Mean nearest-neighbour distance of ZrSiS (P4/nmm) as a function of biaxial strain in the (001) plane

Calculations with PBEsol in Quantum ESPRESSO are used to determine the biaxial strain in the (001) plane at which ZrSiS (P4/nmm) has a mean nearest-neighbour distance of 2.611 Å, within 0.005 Å. Because the runs were restricted to -2.4, -1.2, 0, +1.2 and +2.4 %, intermediate settings are not considered here.

A first calculation is made at 0 % and gives 2.588 Å. As the result is too low and stretching a crystal usually moves its atoms apart, the search moves to +1.2 %. That run gives 2.613 Å. The result is close enough to the target value of 2.611 Å, so the search ends after two runs.